Objective: identify which of 11 crystals that contain gallium has a minimum direct gap of 2.8 eV, within 0.1 eV. The minimum direct gap is calculated with mBJ in VASP 6.6.1, one candidate at a time. The geometries used here come from an earlier relaxation with PBE.

The mean atomic mass of each candidate is already known and is listed below.

\begin{tabular}{lrr}
\hline
candidate & structure & mean atomic mass (u) \\
\hline
ScGaN2 & C2/m & 36 \\
AlGaSbAs & Pmm2 & 73 \\
Al3GaO6 & R3 & 25 \\
Ga2O3 & C2/m & 37 \\
Al4GaInN6 & Cm & 31 \\
Al2GaIn2N5 & Cm & 42 \\
Y2Sc2GaN5 & I4/mmm & 41 \\
Lu2GaInO6 & P-6m2 & 63 \\
GaInAg2S4 & I-4 & 66 \\
AlGaBN3 & P3m1 & 25 \\
GaIn3As4 & Pm & 89 \\
\hline
\end{tabular}

Among crystals that contain gallium, mean atomic mass and minimum direct gap mostly move in opposite directions in earlier results: a higher mean atomic mass goes with a smaller minimum direct gap. The search uses this. Y2Sc2GaN5 is calculated first. Its minimum direct gap is 1.3 eV. Since the value falls short of the target, Al3GaO6 is chosen next for its lower mean atomic mass of 25 u. Result: 6.5 eV. A straight line through the last two results places the target at a mean atomic mass of about 36 u. Of the remaining candidates, ScGaN2 is nearest, at 36 u, and gives 2.9 eV. The target of 2.8 eV is met by this crystal, and the search stops here.